Finding the biaxial strain in the (001) plane that gives NaLi2CuO2 (I4mm) the strain normal to the plane we want

Here we're looking for the biaxial strain in the (001) plane that gives NaLi2CuO2 (I4mm) a strain normal to the plane of -2.1 %, within 0.2 %. The calculations are done with PBEsol in VASP 6.6.1. Keep in mind that the choices are -3, -1.5, +1.5 and +3 %. We can't do a run at any other setting.

Our first run is at +1.5 %, and it comes out at -1.1 %. So far the result is too high. The physics helps here: a crystal that is stretched in a plane usually gets thinner across it. Following that, we pick +3 %, which comes out at -2.2 %.

That's within the tolerance of the target, so we can stop here. For the record, interpolation between the runs puts exactly -2.1 % at about +2.86 %.